This search covers 10 crystals that contain indium. The goal is a longitudinal speed of sound of 9.52 km/s within 0.10 km/s, and candidates are calculated one after another using PET-OMat-S in UPET.

Earlier calculations give the following values of mean nearest-neighbour distance for the candidates:

| candidate | structure | mean nearest-neighbour distance (Å) |
|---|---|---|
| AlGa2In2P5 | R3m | 2.42 |
| AlIn6Sb4P3 | R3m | 2.67 |
| InCuAu2 | I4/mmm | 2.88 |
| YAl10InN12 | P-1 | 2.00 |
| InNi2Sb | Immm | 2.76 |
| InCuAu2 | P4/mmm | 2.88 |
| Ga3In4AsP6 | R3m | 2.48 |
| Al2InSb2As | P3m1 | 2.62 |
| YGaInP3 | C2/m | 2.67 |
| In4As3P | P3m1 | 2.64 |

In earlier results for crystals that contain indium, candidates with a larger mean nearest-neighbour distance mostly showed a lower longitudinal speed of sound. That trend guides the selection here.

First up is InCuAu2 (P4/mmm), with a calculated longitudinal speed of sound of 3.09 km/s.

To bring the value up toward the target, we try a smaller mean nearest-neighbour distance. AlGa2In2P5, at 2.42 Å, gives 5.49 km/s.

Since the value is too low, the next choice is YAl10InN12, whose mean nearest-neighbour distance of 2.00 Å is smaller. It yields 9.49 km/s.

This crystal falls within the tolerance of the target, so the search ends with it.